For LaZn (CsCl type), we search for the share of Zn replaced by Ag that gives a lattice parameter a of 5.219 Å within 0.004 Å. The runs use PBEsol in VASP. Calculations are available only at 0, 33.3, 66.7 and 100 %.

The search begins at 100 %, with a result of 5.302 Å.

The search began at an end of the available settings. That result exceeds the target. The next candidate is 66.7 %, on the only side left. It yields 5.285 Å.

Still short of the target. A run further on, at 33.3 %, yields 5.253 Å.

The last step went the right way but not far enough. The next run, at 0 %, gives 5.217 Å.

The target is reached at 0 %, with 5.217 Å. In total, we made four runs.

An interpolation between the runs places exactly 5.219 Å at about 1.9 %.